### Which of the crystals that contain bismuth has the minimum direct gap we need

The question for this entry: which of 14 crystals that contain bismuth has a minimum direct gap of 0.963 eV, within 0.080 eV? We calculate the minimum direct gap with LAK in VASP 6.6.1, one candidate at a time. We did not relax the structures again here. They come from an earlier relaxation with rev-vdW-DF2. Below is the mean atomic mass of each candidate, known before the search starts.

| candidate | mean atomic mass (u) |
|---|---|
| GeBi2Se4 (R3m) | 115.21 |
| GeBi2Sb2Te7 (P3m1) | 135.61 |
| TaPb2BiO6 (Pmm2) | 90.03 |
| SnBiSbTe4 (R3m) | 137.12 |
| InBiS2 (P3m1) | 96.98 |
| GeBiSbTe4 (R3m) | 130.54 |
| In2GeBi2S7 (P-3m1) | 78.72 |
| CuBiHN (R3m) | 71.89 |
| CuBiNF (R3m) | 76.38 |
| TaSn2BiO6 (Pmm2) | 72.33 |
| InGe2BiTe5 (P3m1) | 123.01 |
| Ba2TaBiO6 (Pmm2) | 76.06 |
| GeBi2Te3Se (R3m) | 136.05 |
| CuBiNCl (R3m) | 80.50 |

Among crystals that contain bismuth, a higher mean atomic mass mostly goes with a smaller minimum direct gap, according to earlier results. This tells us where to look first. The first candidate is TaSn2BiO6. Its minimum direct gap comes out as 2.205 eV. Above target, so we go to GeBi2Se4, whose mean atomic mass is higher at 115.21 u. Result: 0.448 eV. Fitting a straight line to the last two results gives an estimated mean atomic mass of 102.64 u. InBiS2, at 96.98 u, is the best match left. It yields 1.932 eV. No crystal was found in this search. The rule we followed, read together with the values calculated so far, puts the mean atomic mass of the wanted crystal between 96.98 u and 115.21 u. We have no untried candidate in that interval, so the search stops. Of everything computed, GeBi2Se4 came nearest, with 0.448 eV.